At which pressure does the density of NiPtSi2 (Pmn2_1) reach 9.758 g/cm³, within 0.030 g/cm³? This question is answered by calculations with PBE in SIESTA. Runs are available at 0, 3, 6, 9 and 12 GPa and at no other settings.

We begin at 0 GPa and obtain 9.241 g/cm³. It is known that pressure raises the density. With the present value too low, the search therefore continues with 3 GPa, and the result is 9.393 g/cm³. According to a straight line through the last two points, the target lies at roughly 10.2 GPa. At 9 GPa, the nearest available setting, the value is 9.681 g/cm³. From the last two runs, a linear estimate gives about 10.6 GPa. The next run is made at 12 GPa, the setting closest to it, with the result 9.812 g/cm³. The results for the neighbouring settings 9 GPa and 12 GPa enclose the target of 9.758 g/cm³, but both miss the tolerance. Of the two, 12 GPa is closer, at 9.812 g/cm³. A linear fit between them suggests that the target would be met at about 10.8 GPa.

The following table records each of the preceding runs, arranged in the order in which they were made.

```json
[
  {"pressure (GPa)": 0, "density (g/cm³)": 9.241},
  {"pressure (GPa)": 3, "density (g/cm³)": 9.393},
  {"pressure (GPa)": 9, "density (g/cm³)": 9.681},
  {"pressure (GPa)": 12, "density (g/cm³)": 9.812}
]
```